### Finding the share of Se replaced by O at which Sn3Se4S2 (single layer) reaches a target lattice parameter a

For Sn3Se4S2 (single layer), the share of Se replaced by O is sought at which the lattice parameter a comes to 6.020 Å, with a tolerance of 0.040 Å. Each run is a PBEsol calculation in GPAW. Calculations are available only at 0, 25, 50, 75 and 100 %.

A first calculation at 100 % yields 5.754 Å. A value that is too low at the extreme setting of the range leaves only one direction open. The search continued with 50 % and obtained 6.101 Å. The runs at 50 % and 100 % fall on either side of the target. A run at 75 %, between the two, gives 5.924 Å. The neighbouring settings 50 % and 75 % give results on either side of 6.020 Å, both outside the tolerance. No setting in the search satisfies it. The best available is 50 %, with 6.101 Å, while a linear estimate puts the target at about 61 %.